Which of 15 crystals that contain nitrogen has a density of 6.88 g/cm³, within 0.30 g/cm³? We calculate the density one candidate at a time with r2SCAN in VASP. Each candidate's mean atomic mass is already available, as shown below.

\begin{tabular}{lr}
\hline
candidate & mean atomic mass (u) \\
\hline
Ga5BP2N4 (P3m1) & 39.78 \\
LiNO2 (Imm2) & 13.24 \\
Ba6BiAsN2 (Fm-3m) & 113.59 \\
Ti2SiN (R-3m) & 34.46 \\
Li3N (P6\_3/mmc) & 8.71 \\
KSeCN (Pbcm) & 36.02 \\
ZrTa5CN5 (P3m1) & 89.83 \\
AlIn2N3 (Immm) & 49.77 \\
TiCdN2 (P3m1) & 47.07 \\
In3BN4 (R-3m) & 51.41 \\
ZrHf2C2N (C2/m) & 81.04 \\
Zr2HfTiN4 (Pmm2) & 58.10 \\
Y6ScInN8 (R-3m) & 50.33 \\
Zr4N3 (R3m) & 58.13 \\
Zr2CN (Pnma) & 52.12 \\
\hline
\end{tabular}

Since earlier results for crystals that contain nitrogen mostly pair a higher mean atomic mass with a higher density, we choose candidates accordingly.

1. We start with Y6ScInN8, which gives 5.97 g/cm³.
2. Since the value falls short, we try Zr4N3, whose mean atomic mass is higher at 58.13 u. It gives 6.96 g/cm³.

With this result the crystal meets the target of 6.88 g/cm³, and we stop after two runs.